Nb6AlSiC4 (P-6m2): finding the shear strain between [11-20] and [1-100] that gives the wanted mean nearest-neighbour distance

Goal for Nb6AlSiC4 (P-6m2): find the shear strain between [11-20] and [1-100] that gives a mean nearest-neighbour distance of 2.276 Å, to within 0.001 Å. Runs are done in UPET 0.3.1 at the PET-MAD-S 1.6 level. The available settings are 0, +1.5, +3 and +4.5 %, and no others can be run.

At 0 % the result is 2.293 Å. With the first run at the end of the range and the result too high, the search can only go one way. +1.5 % comes next and gives 2.288 Å. Straight-line estimate: +5.1 %. The run at +4.5 %, nearest to it, yields 2.276 Å. This meets the target of 2.276 Å. Search ends.